Here we search for the share of Nb replaced by Ta at which the volume per atom of LiNbO3 (R3c) equals 11.06 Å³ to within 0.02 Å³, using MACE-MPA-0 in MACE 0.3.16. Calculations are only available at the following settings: 0, 25, 50, 75 and 100 %.

We start at 50 %, which gives 10.98 Å³. This is below the target, and one point is not enough to show which way to move. A second run at 0 % gives 11.18 Å³.

The linear estimate from the last two runs is about 30 %. The nearest setting we can use is 25 %, and it gives 11.07 Å³. This is close enough to the target of 11.06 Å³, and the search ends after three runs.